We search 10 crystals of space group P4/mmm that contain oxygen for a maximum zone-centre phonon frequency without LO shift of 521 cm⁻¹, within 20 cm⁻¹. One candidate is calculated at a time, with SevenNet-0 in SevenNet 0.13.0.

For each candidate, the bulk modulus is known from earlier calculations. The table shows these values.

| candidate | bulk modulus (GPa) |
|---|---|
| BaHfSO2 | 138.6 |
| Ca2ZnCdO4 | 114.7 |
| Ba3Zr2TaO9 | 154.5 |
| Ba2Ca2Zn3HgO8 | 76.4 |
| TiSnSO2 | 116.5 |
| MoTeO6 | 174.1 |
| Ba2ZrTaO6 | 155.2 |
| NaLaSn2O6 | 136.5 |
| Ca2SO | 67.2 |
| Ca2VMnO6 | 133.3 |

For crystals of space group P4/mmm that contain oxygen, earlier results link the two properties. Those with a higher bulk modulus mostly have a higher maximum zone-centre phonon frequency without LO shift. The next candidate is chosen on this basis. First we calculate BaHfSO2. The maximum zone-centre phonon frequency without LO shift is 371 cm⁻¹. The result is below the target. Next is MoTeO6, whose bulk modulus is higher, at 174.1 GPa. It gives 805 cm⁻¹. A straight line through the last two results points to a bulk modulus of about 150.9 GPa. So Ba3Zr2TaO9, with 154.5 GPa, is next. This gives 580 cm⁻¹. After three runs, the search stopped without a hit. The expected range for the bulk modulus is 138.6 GPa to 154.5 GPa. This follows from the results and the rule used to pick candidates. No untried candidate is inside this range. The best result was 580 cm⁻¹, for Ba3Zr2TaO9.